# Searching among crystals of space group Pm-3m that contain carbon for a wanted density

We search 12 crystals of space group Pm-3m that contain carbon for a density of 5.48 g/cm³, within 0.40 g/cm³, running PBE in VASP 6.6.1 for one candidate at a time.

Here are the candidates with their known mean atomic masses:

| candidate | mean atomic mass (u) |
|---|---|
| K3CO | 29 |
| B3C2 | 11 |
| Ba2C3 | 62 |
| Os3ReC | 154 |
| Be2C3 | 11 |
| Cs4C | 109 |
| Hf5C3 | 116 |
| Ba3TeC3 | 82 |
| Zn3C4 | 35 |
| NbRu3C | 82 |
| Si2C3 | 18 |
| Nb3C5 | 42 |

Earlier results for crystals of space group Pm-3m that contain carbon show that those with a higher mean atomic mass mostly have a higher density. We use this to guide the choice.

1. For B3C2, the first crystal calculated, the density is 2.68 g/cm³.
2. That's too low, so next is a crystal with a higher mean atomic mass: Nb3C5, at 42 u. It gives 6.50 g/cm³.
3. Following a straight line through the last two points, we look for a mean atomic mass near 34 u. That leads to Zn3C4 (35 u), with a result of 5.72 g/cm³.

The result is close enough to 5.48 g/cm³, so we have found the crystal we were after.